### Finding a crystal with a given longitudinal speed of sound among crystals that contain germanium

Here is our question. Which of 12 crystals that contain germanium has a longitudinal speed of sound of 3.3 km/s, within 0.2 km/s? We calculate the longitudinal speed of sound for one candidate at a time, using MACE-MPA-0 in MACE.

Before we start, let us look at what is known. Earlier calculations provide the mean nearest-neighbour distance of each candidate. The table lists them.

```
candidate    structure  mean nearest-neighbour distance (Å)
Ca2SiGeO6        Fm-3m                               1.9688
HfGeN2          P4/mmm                               2.2539
Ge2Sn5Pb3          R3m                               2.8017
In2CdGeSb4       I-42m                               2.7508
Mo10Si3Ge3        Fmm2                               2.5251
Pd2SiGe         Pmn2_1                               2.4937
In2CdGeBi4       I-42m                               2.8496
LaGe3       Cu3Au type                               3.1475
CoNiSiGe          Pmmm                               2.4419
LiAuGe        P6_3/mmc                               2.7030
TaWSi2Ge2       P4/mmm                               2.6556
MoSiGe          Pmn2_1                               2.5606
```

Earlier results for crystals that contain germanium show a trend. Those with a larger mean nearest-neighbour distance mostly have a lower longitudinal speed of sound. We use this to guide our choice. Our first choice is TaWSi2Ge2. For it we obtain 5.6 km/s. This result is too high. So we pick a crystal with a larger mean nearest-neighbour distance. We choose In2CdGeBi4, whose mean nearest-neighbour distance is 2.8496 Å. It gives 2.5 km/s. A linear estimate from the last two results places the target near a mean nearest-neighbour distance of 2.7995 Å. The closest remaining candidate is Ge2Sn5Pb3, at 2.8017 Å, giving 2.7 km/s. This falls short of the target. Next we look for a smaller mean nearest-neighbour distance. We take LiAuGe, whose mean nearest-neighbour distance is 2.7030 Å. It yields 3.4 km/s. That is a match. The crystal meets the target of 3.3 km/s, and the search ends after four runs.